Finding the biaxial strain in the (10-10) plane at which Ga2InBi3 (P3m1) reached the volume per atom we wanted

What we set out to find was the biaxial strain in the (10-10) plane that brought the volume per atom of Ga2InBi3 (P3m1) to 34.393 Å³ within 0.060 Å³, using PET-OMAD-S calculations in UPET 0.3.1. Only the settings 0, +0.75, +1.5 and +2.25 % are admissible for the calculations.

We opened with a run at 0 %. It returned 33.738 Å³.

At this point the value was too low. We knew that stretching a crystal usually gives it more volume, so we moved to +1.5 %, which gave 34.278 Å³.

The last change helped but fell short, so the next run went further, at +2.25 %, and gave 34.559 Å³.

In the end no setting worked. The target of 34.393 Å³ lay between the results for +1.5 % and +2.25 %, which were neighbours, but neither result fell within the tolerance. The closer one was +1.5 %, with 34.278 Å³. A straight line between the two results reached the target at about +1.81 %.